At what biaxial strain in the (001) plane does the mean nearest-neighbour distance of FeNi2Pt3 (P2/m) reach 2.652 Å, to within 0.003 Å? This is answered with a series of PET-OMat-S calculations in UPET. Only the settings -1.6, -0.8, 0, +0.8 and +1.6 % are available for runs in this workflow.

The search begins with a run at 0 %. The result is 2.623 Å. Because stretching a crystal usually moves its atoms apart and the current value is too low, the workflow selects +1.6 % as the next setting. It returns 2.651 Å. That is within the tolerance of the target value, and no further runs are needed.